This workflow searches for the thickness of a film with (10-10) faces that brings the ionisation energy of SrNiO3 (P6_3mc) to 4.287 eV (tolerance 0.002 eV). Each run is an LDA+U calculation in SIESTA 5.4.2. The crystal structures were relaxed beforehand with HSE06. The workflow supports runs at the following settings only: 4.6, 9.3, 13.9 and 18.5 Å.

A first calculation at 13.9 Å returns 4.291 eV.

This is too high, and one run does not show which way to go, so a second run is made at 9.3 Å. It gives 4.286 eV.

That is within the tolerance of the target value, and no further runs are needed.